Tuning of ZnGeP2 (I-42d) toward a target band gap by means of the shear strain between [100] and [001]

Calculations with HSE06, performed in VASP 6.6.1, are used to find the shear strain between [100] and [001] that brings the band gap of ZnGeP2 (I-42d) to 1.81 eV within 0.01 eV. All calculations were performed on structures previously relaxed with r2SCAN. The set of settings for which runs are possible is limited to 0, +1.12, +2.25 and +3.38 %.

At 0 %, a value of 1.91 eV is obtained. A value that was too high was obtained at the extreme setting used first, so that only one side of the range was left to be searched. The calculation with +1.12 % gave 1.88 eV.

The straight line through the two latest values crosses the target at roughly +3.7 %. Accordingly, +3.38 % is chosen as the nearest available setting, and 1.72 eV is obtained. A linear estimate from the last two runs places the target at about +2.1 %. The calculation is therefore performed at +2.25 %, the closest available setting, and yields 1.81 eV. This is within the tolerance of the target, 1.81 eV, and the search was ended after four runs.